To find the biaxial strain in the (0001) plane giving CdPbSe2 (R-3m) a band gap of 0.54 eV (tolerance 0.01 eV), a series of r2SCAN calculations was carried out in VASP 6.6.1. The settings open to calculation are limited to -1.5, 0, +1.5 and +3 %.

Starting at +1.5 %, the result is 0.61 eV.
Too high, but with only one point the direction is unclear. A second run at 0 % gives 0.58 eV.
On a linear estimate from the two latest runs, the target lies near -2.0 %. The nearest setting is -1.5 %, giving 0.54 eV.
This meets the target within the tolerance, so the search is complete after three runs.